This section searches 12 point defects in crystals that contain tungsten for one with a defect formation energy of 6.1 eV within 0.3 eV. Each candidate's defect formation energy is calculated in turn with r2SCAN+D3(BJ), using the unnamed plane-wave code.

The outward shift of the neighbours of each candidate is known from earlier calculations and is listed below.

```
candidate   crystal structure                                                      defect  mean outward shift of neighbours (Å)
NbW2MoS8                 Pmm2   Nb-on-S antisite (next to 2 Mo and 1 W), cell of 24 atoms                                  -0.2
WMoS4                   P-3m1                           S-on-W antisite, cell of 48 atoms                                   0.0
W2Te3Se                    Pm                  Se vacancy (site 1 of 2), cell of 23 atoms                                   0.0
WMoSe2S2                   Pm                  Mo vacancy (site 2 of 2), cell of 23 atoms                                   0.0
W2Mo2Se3S5               P3m1                   S vacancy (site 4 of 5), cell of 35 atoms                                   0.0
NbW3S8                   Pmm2                   W vacancy (site 2 of 3), cell of 23 atoms                                   0.0
WSeS                    P-6m2                   S vacancy (site 2 of 2), cell of 47 atoms                                   0.0
W2Mo2TeS7                P3m1            Mo-on-W antisite (next to 6 S), cell of 36 atoms                                   0.0
TaWMoS6                  P3m1                           S-on-W antisite, cell of 36 atoms                                   0.1
NbWTe4                      –  Te vacancy (next to 1 Nb and 2 W), sheet, cell of 35 atoms                                  -0.3
WSiC2                    P3m1            Si-on-W antisite (site 2 of 3), cell of 48 atoms                                  -0.2
Nb2W2Se3S5               P3m1            S-on-Se antisite (site 2 of 3), cell of 48 atoms                                  -0.1
```

Earlier results for point defects in crystals that contain tungsten show that those with a larger outward shift of the neighbours mostly have a higher defect formation energy, and this guides the choice of candidates. Starting with the Si-on-W antisite in WSiC2 gives a defect formation energy of -0.9 eV. The value falls short of the target, so the next candidate should have a larger outward shift of the neighbours. The S-on-W antisite in TaWMoS6, at 0.1 Å, gives 6.5 eV. Since the result is above the target, the S-on-W antisite in WMoS4 is chosen next for its smaller outward shift of the neighbours of 0.0 Å. Its result is 6.1 eV. That matches the target of 6.1 eV to within tolerance, so this crystal is the one sought, found after three runs.